Calculations with Stillinger-Weber in LAMMPS 22 Jul 2025 serve to find the share of Cd replaced by Zn that brings the transverse speed of sound of Cd4TeSe2S (Pmm2) to 2.34 km/s, to within 0.01 km/s. Calculations are available only at 25, 50, 75 and 100 %, so the answer must be chosen from these settings.

A first calculation at 50 % yields 2.41 km/s.

The result lies above the target, but one run cannot tell which way the setting should move. A run at 25 % gives 2.34 km/s. This meets the target: at 25 %, the value is 2.34 km/s, found after two runs.